Formation energy as a selection criterion within crystals that contain cadmium

The aim is to find, among 10 crystals that contain cadmium, a crystal whose formation energy is -1.055 eV/atom to within 0.030 eV/atom. The formation energy was computed with PBEsol in VASP 6.6.1, one candidate at a time.

The following table lists the mean nearest-neighbour distance of each candidate, taken from earlier calculations.

| candidate | structure | mean nearest-neighbour distance (Å) |
|---|---|---|
| Cd3Te3O10 | P2_1 | 1.9525 |
| MgCd3Cu8 | P-4m2 | 2.5947 |
| CdNi2O4 | I4_1/a | 1.9124 |
| Mg3Zn3Cd2Te8 | Cmm2 | 2.7058 |
| CdTe | NiAs type | 3.0161 |
| Cd3TeSe2 | P-3m1 | 2.8510 |
| HgCdTe2 | P6_3mc | 2.8151 |
| Mg3ZnCd2Se6 | P1 | 2.5318 |
| Cd3SeS2 | P31m | 2.5409 |
| ZnCd2SnO4 | P3m1 | 2.1213 |

The choice is guided by earlier results for crystals that contain cadmium: those with a larger mean nearest-neighbour distance mostly also have a higher formation energy. The search begins with Cd3TeSe2. Its formation energy is -0.386 eV/atom. Since the result is too high, we moved to a smaller mean nearest-neighbour distance and calculated ZnCd2SnO4 (2.1213 Å), obtaining -1.068 eV/atom. This crystal is the one we were looking for, and the search ends here.